Selecting from crystals that contain aluminium by density

Calculations with PBE+D3 in CP2K 2026.2, done for one candidate at a time, are used to find which of 14 crystals that contain aluminium has a density of 3.48 g/cm³, within 0.08 g/cm³.

The mean atomic mass, already known, is listed for each candidate below.

```
candidate	structure	mean atomic mass (u)
Al2GaSb3	P3m1	81.5
AlGaInAs3	Cm	72.7
LiAlTe2	Amm2	72.3
MgAl2Cu	Cmcm	35.5
AlInSbAs	R3m	84.6
LiAlAg2	Heusler	62.4
Al2In4Sb3As3	P3m1	91.9
Al4Sb3P	Pmm2	63.0
Al2SiO5	P-1	20.3
AlGaIn2As3P	Pmm2	72.8
AlCl3	C2/m	33.3
Al2SeS	R3m	41.2
LiAlO2	R-3m	16.5
GaAlP2	P-4m2	39.7
```

Since earlier results for crystals that contain aluminium show a higher density mostly where the mean atomic mass is higher, the candidates are chosen with this in mind.

1. Starting with LiAlAg2, the calculation gives 6.83 g/cm³.
2. The next candidate, LiAlO2, has a lower mean atomic mass (16.5 u), as the last result was too high. It gives 3.43 g/cm³.

The target of 3.48 g/cm³ is met within the tolerance by this crystal, and no further candidates are needed.